Setting the volume per atom of InAgO2 (R-3m) by strain along [11-20] under uniaxial stress

Which strain along [11-20] under uniaxial stress gives InAgO2 (R-3m) a volume per atom of 14.729 Å³? A deviation of up to 0.010 Å³ is accepted. The volume per atom is calculated with HSE06 in the unnamed code. The choice of setting is limited to -3, -2, -1 and 0 %.

The first setting tried is 0 %. It yields 14.806 Å³. The result is too high, and stretching a crystal usually gives it more volume. So -1 % is the next setting. It yields 14.731 Å³. Close enough to the target of 14.729 Å³. The search ends after two runs.